### Adjustment of biaxial strain in the (0001) plane to a target mean nearest-neighbour distance in Pb3TeSeS (P3m1)

For Pb3TeSeS (P3m1), the biaxial strain in the (0001) plane is sought at which the mean nearest-neighbour distance equals 2.9905 Å within a tolerance of 0.0010 Å. The calculations use LDA in VASP. At settings other than -3, -2, -1 and 0 %, no runs could be done.

The search begins at -1 %, where the result is 2.9956 Å. The current result is too high, and stretching a crystal usually moves its atoms apart. This fixes the side on which the next setting is chosen. At -3 % the calculation gives 2.9876 Å.

A straight line fitted through the two latest points meets the target near -2.3 %. The closest setting available, -2 %, yields 2.9928 Å. The target of 2.9905 Å falls between the results for -3 % and -2 %, two adjacent settings, and outside the tolerance of both. The result for -2 %, 2.9928 Å, is the closer. Connecting the two results by a straight line gives about -2.4 % as the point where the target is reached.